The search covers 10 films with (010) faces, with a target surface energy of 0.266 J/m² and a tolerance of 0.040 J/m². The surface energy of one candidate at a time is calculated with optB88-vdW in CP2K 2026.2.

Values of mean nearest-neighbour distance for all candidates are available from previous calculations:

```
candidate         crystal structure    film  mean nearest-neighbour distance (Å)
SnS(010)                       Pnma   8.0 Å                                2.582
CsI3(010)                      Pnma  10.2 Å                                3.207
PtI2(010)                    P2_1/c  12.8 Å                                2.649
TiGe2(010)                     Fddd  10.7 Å                                2.640
TiWO4(010)                     Cmmm   6.9 Å                                1.937
ZrTiO4(010)                P2_12_12  12.8 Å                                1.924
RbAuI3(010)                    C2/m  11.8 Å                                2.897
Li2O(010)                      Pnma   9.3 Å                                1.905
Sc2GeTe2Se2(010)               Imm2   8.7 Å                                2.688
Al4SbAs2P(010)                   Cm  10.2 Å                                2.444
```

In earlier results for films with (010) faces, the surface energy is mostly lower when the mean nearest-neighbour distance is larger. This relation is used to select the next candidate. The first candidate is Li2O(010), with a calculated surface energy of 1.020 J/m². The value lies above the target, so PtI2(010), whose mean nearest-neighbour distance is larger at 2.649 Å, is calculated next. It gives 0.518 J/m². Linear estimation from the last two results places the target near a mean nearest-neighbour distance of 3.022 Å. The closest remaining candidate is RbAuI3(010), at 2.897 Å, which gives 0.243 J/m². This lies inside the tolerance, which identifies this crystal as the one sought.